Among 10 crystals of space group C2 that contain tin, we search for one with a band gap of 0.41 eV within 0.10 eV. Candidates are computed one by one using PBEsol in the unnamed plane-wave code.

The table below lists the formation energy of each candidate, known from earlier calculations.

```
candidate    formation energy (eV/atom)
Si5Ge6Sn                         0.0370
Ge7SnPb6                         0.2492
GeSnO4                          -1.4740
SnC2O6                          -1.1420
Ge5Sn2Pb3                        0.1855
Ge3SnSe8                        -0.2337
Si5Sn7                           0.1196
Si6Ge7Sn                         0.0283
Zn2Cd3Sn3O8                     -1.1382
SiSn3O8                         -1.8493
```

Within crystals of space group C2 that contain tin, previous results link a higher formation energy mostly to a smaller band gap. The next candidate is chosen with this in mind.

The first candidate, Ge5Sn2Pb3, gives a band gap of 0.00 eV. A lower formation energy is needed, and Ge3SnSe8 (-0.2337 eV/atom) is calculated next, returning 1.26 eV. From a straight line through the two latest points, the target lies near a formation energy of 0.0491 eV/atom. We calculate Si5Ge6Sn, at 0.0370 eV/atom, and obtain 0.40 eV. With this, the crystal sought is found after three runs.